We want to find the biaxial strain in the (001) plane at which GaInCu2Se4 (I-4) has a volume per atom of 24.17 Å³, give or take 0.04 Å³. To get there we run PET-OMat-S calculations in UPET. Keep in mind that runs are possible only at -2.4, -1.2, 0, +1.2 and +2.4 %, and at no other setting.

At +2.4 %, our first calculation comes out at 24.36 Å³. The result is too high. It helps to recall that stretching a crystal usually gives it more volume. Following that, we try 0 %, which gives 23.96 Å³. A straight line through the last two runs reaches the target at about +1.3 %. The nearest setting we can use is +1.2 %, and it gives 24.17 Å³. We can stop here. The run at +1.2 % gives 24.17 Å³, close enough to 24.17 Å³, and the search took three runs.